We look for a crystal among 11 crystals that contain aluminium whose minimum direct gap is 2.8 eV, within 0.2 eV. The minimum direct gap is calculated with HSEsol, using VASP, for one candidate after the other. The crystal structures were relaxed beforehand with r2SCAN, a different method from the one used for these calculations.

We already have the mean atomic mass for all candidates, as listed below.

| candidate | mean atomic mass (u) |
|---|---|
| MgAl2SnO6 (R32) | 29 |
| Al3InN4 (Pm-3m) | 31 |
| AlIn2Sb3 (P3m1) | 104 |
| AlGa2SbAs2 (P3m1) | 73 |
| ScAl3N4 (Pm-3m) | 23 |
| Al5BN6 (P3m1) | 19 |
| Sc2AlInN4 (P-4m2) | 36 |
| Al2GaB3P6 (P3m1) | 28 |
| Al4GaSb5 (R3m) | 79 |
| AlHgSbS (R3m) | 95 |
| MgHfAl2O6 (R32) | 35 |

Among crystals that contain aluminium, earlier results suggest that the minimum direct gap is mostly smaller when the mean atomic mass is higher. The search makes use of this trend.

The search starts with MgHfAl2O6, which gives 5.4 eV.

Too high. The next choice is Al4GaSb5, with a higher mean atomic mass of 79 u, and it yields 1.3 eV.

Drawing a straight line through the previous two points, the target should be near a mean atomic mass of 63 u. The nearest remaining candidate is AlGa2SbAs2, at 73 u, which gives 0.4 eV.

With AlGa2SbAs2, the value moved away from the target. The rule of thumb does not hold here, which means the mean atomic mass is not all that counts. We continue. Since the result is below the target, we look for a lower mean atomic mass. Sc2AlInN4, at 36 u, gives 2.8 eV.

Since this is close enough to 2.8 eV, we have found the crystal and stop here after four runs.